### Finding the share of Cl replaced by Te that gives PbCl2 (sheet) a chosen film height

The aim here is to find the share of Cl replaced by Te at which PbCl2 (sheet) has a film height of 3.007 Å, within 0.020 Å. The film height was calculated with SevenNet-l3i5 in SevenNet 0.13.0. The setting can take only the values 0, 4.17, 7.14 and 12.5 %, and no other values were available for the calculations.

The search begins at 7.14 %, with a result of 3.436 Å. The value is above the target. Since one run alone cannot tell us which way to go, we tried 12.5 % next and obtained 3.508 Å. Since the last step went the wrong way, the next setting is 4.17 %, on the opposite side, giving 3.405 Å. This moved toward the target but fell short of it. Going further, to 0 %, gives 3.016 Å. This value is close enough to the target of 3.007 Å, and no further runs are needed.

Each run mentioned in the text appears in the table below, arranged in the order of calculation.

| share replaced (%) | height (Å) |
|---|---|
| 7.14 | 3.436 |
| 12.5 | 3.508 |
| 4.17 | 3.405 |
| 0 | 3.016 |